Calculations with PBEsol in GPAW are used to find, among 13 crystals that contain lanthanum, one whose formation energy equals −3.165 eV/atom within 0.100 eV/atom. One candidate is calculated at a time. Each candidate's mean nearest-neighbour distance has already been calculated. The values are given in the table below.

| candidate | mean nearest-neighbour distance (Å) |
|---|---|
| LiLaCdP2 (Pmmm) | 2.629 |
| NaLaS2 (R-3m) | 2.893 |
| La2YAlO6 (P4/mmm) | 2.108 |
| La2AsN (Fd-3m) | 2.773 |
| LaScAl2O6 (P4/mmm) | 2.000 |
| La2HfCuS6 (Fm-3m) | 2.513 |
| SrLa (R-3m) | 3.817 |
| LaPd2Ge3 (P6/mmm) | 2.734 |
| La2InRu6Si3 (Pmm2) | 2.570 |
| La2Ru6SiGe3 (P-6m2) | 2.584 |
| La3Lu4ScS12 (Pm) | 2.636 |
| NaLaMg4Bi4 (P2/m) | 2.990 |
| LaCoAsO (P4/nmm) | 2.334 |

The search draws on a tendency seen in earlier results for crystals that contain lanthanum, where those with a larger mean nearest-neighbour distance mostly also have a higher formation energy. For SrLa, the first crystal calculated, the formation energy is 0.170 eV/atom. The value is above the target. Next comes a crystal with a smaller mean nearest-neighbour distance: LaCoAsO, at 2.334 Å. Its result is −1.886 eV/atom. To bring the result down, a crystal with a smaller mean nearest-neighbour distance is chosen, namely LaScAl2O6 at 2.000 Å, and it yields −3.130 eV/atom. As the result falls within the tolerance, this crystal is the one the search was for.